## The net spin moment per atom across films with (110) faces that contain cobalt and the search for a target value

Using PBE in GPAW, we calculate the net spin moment per atom of 10 films with (110) faces that contain cobalt one by one until one reaches 1.69 μB within 0.08 μB. Each candidate already has a calculated mean nearest-neighbour distance, shown in the table.

```
candidate     crystal structure    film  mean nearest-neighbour distance (Å)
Ta2CoMo(110)            Heusler   4.5 Å                                 2.52
Co(110)                     fcc  16.2 Å                                 2.44
Fe2CoPd(110)             P4/mmm   5.8 Å                                 2.47
GaCo2Sn(110)             P4/mmm   6.4 Å                                 2.54
FeCo(110)             CsCl type   8.0 Å                                 2.43
Fe2CoCu(110)               Pmmm   8.3 Å                                 2.46
BeCo(110)             CsCl type  11.0 Å                                 2.23
Co2RhRu(110)             P4/mmm   5.6 Å                                 2.53
Fe2CoAg(110)               Pmmm   4.3 Å                                 2.42
MnFe2Co(110)               P4mm   4.0 Å                                 2.40
```

The choice follows a trend in earlier results for films with (110) faces that contain cobalt: a larger mean nearest-neighbour distance usually comes with a smaller net spin moment per atom.

1. The search starts with Fe2CoAg(110) and yields 1.91 μB.
2. Too high. The next candidate, Co(110), has a larger mean nearest-neighbour distance (2.44 Å) and yields 1.68 μB.

This crystal meets 1.69 μB, and the search concludes.